At which pressure does the band gap of Si3GeO8 (P3) reach 5.051 eV, within 0.010 eV? I answer this with PBE calculations in GPAW. The geometries used here had been relaxed with r2SCAN in advance. The available settings are 0, 1.5, 3 and 6 GPa, and I have no runs between them.

The run at 0 GPa comes first and gives 4.830 eV. The first run uses the setting at one end of the range and gives a value that is too low. Only settings on one side remain, so 1.5 GPa comes next. It gives 4.903 eV. The last step helped but not enough, so I go on to 6 GPa, which gives 5.055 eV. That is close enough to the target of 5.051 eV, and the search ends here. By interpolation between the runs, the value would be exactly 5.051 eV at about 5.88 GPa.

I collect the runs from this section in the following table, in chronological order.

```
pressure (GPa)  band gap (eV)
0                       4.830
1.5                     4.903
6                       5.055
```